The question for LuAl6Cu6 (Immm) is this: at which biaxial strain in the (001) plane does its in-plane stress come to 1.821 GPa, within 0.400 GPa? Calculations with PET-OMat-S in UPET 0.3.1 will tell us. We should keep in mind that runs are possible only at -1.6, -0.8, +0.8 and +1.6 %.

At -1.6 %, the first calculation gives a value of -3.964 GPa.

So far the result is too low. Physics tells us that more stretching needs more tensile stress, and following that hint we move to +0.8 %, where the value comes out at 1.771 GPa.

This meets the target of 1.821 GPa within the tolerance, which brings the search to an end.